# Finding the biaxial strain in the (0001) plane that gives MgCdGeSnO6 (R3) a chosen band gap

Let me now determine at which biaxial strain in the (0001) plane the band gap of MgCdGeSnO6 (R3) equals 0.9 eV to within 0.1 eV. I calculate it with vdW-DF-cx, running SIESTA 5.4.2. My calculations are limited to the following settings: -3, -1.5, 0, +1.5 and +3 %.

At +1.5 % I obtain 1.1 eV. So far the result is too high, but one point alone does not show the direction. At +3 % I obtain 0.9 eV. That meets the target 0.9 eV within the tolerance, and I stop.